For NbMo2Se4 (C2/m), the strain along [001] under uniaxial stress giving a volume per atom of 19.372 Å³ within 0.010 Å³ is searched for, using PBE as implemented in CP2K 2026.2. The settings considered here are restricted to 0, +1, +2 and +3 %.

The search is begun at +2 %, where 19.545 Å³ is found.

It is known that stretching a crystal usually gives it more volume. With the current value too high, the calculation was therefore repeated at +1 %, which yielded 19.455 Å³.

A straight line through the last two runs reaches the target at about +0.1 %. The nearest available setting, 0 %, gives 19.370 Å³.

The result is therefore sufficiently close to the target of 19.372 Å³, and no further runs were needed.

In the table below, the runs are reproduced in the order in which they were made.

| strain (%) | volume per atom (Å³) |
|---|---|
| 2 | 19.545 |
| 1 | 19.455 |
| 0 | 19.370 |